This section searches for the biaxial strain in the (001) plane that gives ZrTiO4 (Cmmm) a band gap of 3.62 eV, with a tolerance of 0.01 eV. All runs use HSE06, as implemented in VASP 6.6.1. Before these calculations, all structures had been relaxed with PBE. The available settings are limited to -2, -1, 0, +1 and +2 %.

The first run, at +1 %, gives 3.55 eV. This is too low, and one run does not show in which direction to go, so a second run is made at 0 %. It gives 3.58 eV. A linear estimate from the last two runs places the target near -1.3 %. The closest setting that can be run is -1 %, and it gives 3.62 eV. This meets the target of 3.62 eV within the tolerance, and no further runs are needed.